Task: find the share of Y replaced by In at which the formation energy of Y2O3 (P2_1/m) reaches -2.2812 eV/atom, within 0.1000 eV/atom. Calculations use r2SCAN in VASP 6.6.1. The available settings are limited to 0, 12.5, 50, 75 and 100 %, and no runs are possible in between.

Starting at 50 %, the result is -2.7881 eV/atom. This is too low, and the direction is not yet known. A second run at 12.5 % gives -3.5843 eV/atom. The last two runs, joined by a straight line, point to roughly 74 %. Run at 75 %: -2.2796 eV/atom. That meets the target of -2.2812 eV/atom within the set tolerance, so no further runs are needed.

For reference, the following table gives every run made so far, in chronological order.

```
share replaced (%)	formation energy (eV/atom)
50	-2.7881
12.5	-3.5843
75	-2.2796
```